## Required biaxial strain in the (110) plane for a given mean nearest-neighbour distance of TiO2 (P4_2/mnm)

I need the biaxial strain in the (110) plane at which TiO2 (P4_2/mnm) has a mean nearest-neighbour distance of 1.89 Å, with a tolerance of 0.01 Å. To find it I ran LDA calculations in VASP at several settings. Only the following settings can be run: -3, -1.5, 0, +1.5 and +3 %.

A first calculation at 0 % yields 1.93 Å.
It is known that stretching a crystal usually moves its atoms apart. The value I have is too high, so I stepped to -1.5 % on the appropriate side and obtained 1.92 Å.
Closer, but still short of the target. Going further, to -3 %, gives 1.89 Å.
The result is within tolerance of the target, so no further runs are needed. Total: three runs.